Phosphorus-doped crystals that contain boron screened by substitution energy

Aim: to find which of 11 phosphorus-doped crystals that contain boron has a substitution energy of 1.43 eV, within 0.20 eV. The substitution energy is calculated with PBEsol in VASP 6.6.1, one candidate at a time. For each candidate, the change in volume per atom is already available from previous calculations, as follows.

| candidate | crystal structure | defect | change in volume (%) |
|---|---|---|---|
| Co2B | I4/mcm | P-doped, cell of 24 atoms | 2.779 |
| BN | wurtzite | P-doped, cell of 48 atoms | 3.735 |
| CrB | Cmcm | P-doped, cell of 24 atoms | 3.367 |
| Ta3Nb3B4C2 | P-3m1 | P-doped, cell of 36 atoms | 2.514 |
| AlB2Sb2As | P3m1 | P-doped, cell of 24 atoms | -1.038 |
| TaFeB | P-62m | P-doped, cell of 27 atoms | 1.976 |
| VB2 | P6/mmm | P-doped, cell of 24 atoms | 4.024 |
| SrHfB2C2 | P-3m1 | P-doped, cell of 24 atoms | 4.820 |
| Ni2B | I4/mcm | P-doped, cell of 24 atoms | 3.267 |
| RuB2 | Pmmn | P-doped, cell of 24 atoms | 3.674 |
| Mn2B | I4/mcm | P-doped, cell of 24 atoms | 2.848 |

Among phosphorus-doped crystals that contain boron, earlier calculations indicate that a larger change in volume per atom usually goes with a higher substitution energy, and the search is guided accordingly. First to be calculated is P-doped TaFeB, with -0.51 eV. Too low. Moving to a larger change in volume per atom, the search takes P-doped Ni2B, whose change in volume per atom is 3.267 %, and obtains -0.16 eV. This is too low, so a crystal with a larger change in volume per atom is taken next: P-doped VB2, with 4.024 %. It gives 3.37 eV. Linear estimate from the last two results: a change in volume per atom of about 3.608 %. The closest candidate left is P-doped RuB2, at 3.674 %, which gives 1.45 eV. The crystal sought has thus been found, and the search is complete.